To establish the biaxial strain in the (110) plane at which the volume per atom of AlP (zinc blende) equaled 21.489 Å³ to within 0.080 Å³, a series of PBE calculations was run in CP2K. Only the settings -2.4, -1.2, 0, +1.2 and +2.4 % were available for the calculations.

The starting point was 0 %, with a result of 20.919 Å³. The next step followed from the fact that stretching a crystal usually gives it more volume. Given that the value so far was too low, +2.4 % was evaluated and produced 21.666 Å³. The results at 0 % and +2.4 % bracketed the target. A run at +1.2 %, within this interval, gave 21.284 Å³. Between +1.2 % and +2.4 %, two adjacent settings, the result crossed the target of 21.489 Å³ without either value falling within the tolerance. The nearest result, 21.666 Å³, was obtained with +2.4 %. By linear interpolation, the target corresponded to about +1.8 %.